The biaxial strain in the (11-20) plane at which Si3Ge4Sn (P3m1) attains a given volume per atom

The question is at which biaxial strain in the (11-20) plane the volume per atom of Si3Ge4Sn (P3m1) reaches 23.30 Å³, within 0.03 Å³. Calculations with PBEsol in VASP answer it. Runs could be performed at -1, -0.5, 0, +0.5 and +1 % and at no other settings.

Starting at 0 %, the result is 22.99 Å³. Since stretching a crystal usually gives it more volume and the present value is too low, +1 % is the natural next setting. It yields 23.32 Å³. This lies within the tolerance, and the search ends after two runs. Interpolation between the runs puts exactly 23.30 Å³ at about +0.939 %.